## Screening of crystals of space group I4/mmm for a given basal-plane phonon-limited resistivity at 300 K

Among 9 crystals of space group I4/mmm, we searched for one with a basal-plane phonon-limited resistivity at 300 K of 13.8 μΩ cm to within 0.5 μΩ cm. Each candidate was calculated in turn with r2SCAN as implemented in the unnamed plane-wave code.

Earlier calculations provide the Fermi velocity for every candidate. These values are given in the following table.

| candidate | mean Fermi velocity (×10⁵ m/s) |
|---|---|
| NbW2 | 8.4 |
| AgPt2 | 3.5 |
| PdPt3 | 3.2 |
| CuPt2 | 3.7 |
| Cu3Au | 10.8 |
| VNi3 | 2.9 |
| Ti2Cu | 3.6 |
| TiTaAl2 | 4.8 |
| AuPt2 | 3.7 |

For crystals of space group I4/mmm, earlier results indicate that the basal-plane phonon-limited resistivity at 300 K is mostly lower where the Fermi velocity is higher. The choice of candidates follows this trend. The first calculation, for NbW2, gave 3.5 μΩ cm. With the result below the target, we turned to CuPt2, whose Fermi velocity of 3.7 ×10⁵ m/s is lower. It yielded 10.0 μΩ cm. The last result fell short of the target. We therefore moved to a lower Fermi velocity and calculated VNi3 (2.9 ×10⁵ m/s), obtaining 13.9 μΩ cm. It is therefore the crystal that was looked for. The search required three runs.